For H2C6S2I2O (P-1) I looked for the pressure that gives a lattice parameter b of 6.6577 Å, accepting a deviation of up to 0.0400 Å. The calculations were done with r2SCAN+rVV10 in the unnamed code. For this check, calculations are possible at 0, 2, 4 and 8 GPa only, and I cannot add intermediate settings.

The first run, at 0 GPa, gives 7.4500 Å. Status: the value is too high. From physics, pressure usually shortens the lattice parameters. I therefore ran 4 GPa next, which returned 6.9209 Å. Since the change went the right way but fell short, the next setting is 8 GPa, further along. Result: 6.6699 Å. This is close enough to the target of 6.6577 Å, and the search ends after three runs.